We want the share of Pb replaced by Sn at which PbTe (rock salt) has a volume per atom of 32.2 Å³, to within 0.1 Å³, and we find it with PBEsol calculations in VASP 6.6.1. The possible settings are 0, 25, 50, 75 and 100 %. Runs at other values are not an option.

The first run, at 0 %, gives 33.4 Å³.

The opening run sat at one end of the range of settings, and its value was too high. With only one direction left to explore, we move to 50 %, which produces 32.2 Å³.

With this result inside the tolerance, the search is complete after two runs.